The task: find, among 9 crystals of space group R3m, a crystal whose maximum zone-centre phonon frequency without LO shift is 175 cm⁻¹, within 10 cm⁻¹. Each candidate gets its own PBE+D3(BJ) calculation in VASP.

Previous calculations supply the volume per atom for all candidates, which the table shows.

<table>
<tr><th>candidate</th><th>volume per atom (Å³)</th></tr>
<tr><td>AgBiAsI</td><td>27.52</td></tr>
<tr><td>BiSbTe3</td><td>32.53</td></tr>
<tr><td>GaInS2</td><td>23.64</td></tr>
<tr><td>As2Te2S</td><td>24.05</td></tr>
<tr><td>LuAgPF</td><td>16.38</td></tr>
<tr><td>MoSeS</td><td>18.31</td></tr>
<tr><td>InBiTeSe2</td><td>28.35</td></tr>
<tr><td>Cd2PI</td><td>31.12</td></tr>
<tr><td>SiPbN2</td><td>15.03</td></tr>
</table>

Among crystals of space group R3m, a larger volume per atom mostly goes with a lower maximum zone-centre phonon frequency without LO shift, according to earlier results. This guides our next pick. First we calculate GaInS2, which gives a maximum zone-centre phonon frequency without LO shift of 323 cm⁻¹. Since the value lies above the target, we move to a larger volume per atom and take AgBiAsI, at 27.52 Å³. It yields 176 cm⁻¹. This is the crystal we are looking for, so the search stops here.